**InBSb2 (P3m1): mean nearest-neighbour distance as a function of pressure**

The question is at which pressure the mean nearest-neighbour distance of InBSb2 (P3m1) reaches 2.36 Å, within 0.01 Å. Calculations with PBEsol in Quantum ESPRESSO answer it. Runs are available only at the following settings: 0, 1.5, 3, 4.5 and 6 GPa.

The first run, at 3 GPa, gives 2.39 Å. The value so far is too high. It is known that pressure usually brings the atoms closer together. The next setting is chosen on the side this points to. That setting is 6 GPa. It gives 2.36 Å. The tolerance is met. The search is complete after two runs.